Biaxial strain in the (0001) plane required for a target volume per atom of MoTeSe (R3m)

At which biaxial strain in the (0001) plane does the volume per atom of MoTeSe (R3m) reach 21.9 Å³, within 0.1 Å³? Calculations with LDA in CP2K answer this. Settings other than -1, 0, +1 and +2 % are not available.

The first run, at 0 %, gives 22.1 Å³. Because stretching a crystal usually gives it more volume, a value that is too high calls for a move to −1 %. That setting gives 21.9 Å³. This meets the target within the tolerance, and no further runs are needed.